We wanted to find the biaxial strain in the (0001) plane at which the volume per atom of ScInCu2O4 (P-3m1) came to 13.983 Å³, within 0.030 Å³, and answered this with PBE calculations in CP2K. Calculations were limited to the settings -1, 0, +1 and +2 %.

The search started with a run at 0 %, which gave 13.774 Å³. The result so far was too low. Since stretching a crystal usually gives it more volume, the next run used +2 %, which gave 14.167 Å³. Drawing a straight line through the last two results, we estimated the target at about +1.1 %. We ran at +1 %, the nearest available setting, and obtained 13.971 Å³. This fell within the tolerance, so the search was complete after three runs.

Each of the runs above appears in the table below, listed in the order of calculation.

```
strain (%),volume per atom (Å³)
0,13.774
2,14.167
1,13.971
```